InSe (P6_3/mmc): finding the pressure that gives a target density

The aim was a density of 5.314 g/cm³ for InSe (P6_3/mmc), within 0.020 g/cm³, by varying the pressure. Calculations used HSE06+D3 in VASP. Only 0, 0.5, 1 and 2 GPa are available as settings for the runs.

The run at 2 GPa gives 5.735 g/cm³. It is known that pressure raises the density. The result so far was too high, so the next setting was 1 GPa. This gave 5.559 g/cm³. A straight line through the last two runs points to about −0.39 GPa. The run at 0 GPa, the nearest setting, gives 5.319 g/cm³. This meets the target within the tolerance. The search required three runs.